Among 11 films that contain sulfur, one with a minimum direct gap of 2.4 eV ± 0.1 eV is to be found. PBEsol calculations in VASP are made for one candidate at a time.

From earlier calculations, the following values of mean nearest-neighbour distance are available for the candidates:

```
candidate	crystal structure	film	mean nearest-neighbour distance (Å)
Cd3Se2S(010)	Cmc2_1	11.0 Å	2.53
ZnHgS2(11-20)	P3m1	5.9 Å	2.32
Zn3Cd2Se2S3(11-20)	R3m	8.0 Å	2.34
CuAgS(100)	Cmcm	3.9 Å	2.22
Ag2SO4(010)	Fddd	14.2 Å	1.72
InS(001)	Pnnm	3.9 Å	2.52
Zn5TeSeS3(010)	Imm2	5.9 Å	2.34
Mg4TeS3(11-20)	P3m1	8.3 Å	2.43
In2SeS(100)	Pmn2_1	6.0 Å	2.50
ZnS(001)	P4_2/mnm	7.6 Å	2.24
Sb4Te3S3(010)	Cm	8.2 Å	2.57
```

Previous calculations on films that contain sulfur mostly show a smaller minimum direct gap for those with a larger mean nearest-neighbour distance. The search was guided accordingly.

The search is started with Sb4Te3S3(010). Its minimum direct gap is found to be 1.0 eV. Since the value is too low, a smaller mean nearest-neighbour distance is looked for. CuAgS(100) (2.22 Å) is chosen and gives 2.5 eV. The target of 2.4 eV is met within the tolerance, so this crystal is the one that was looked for.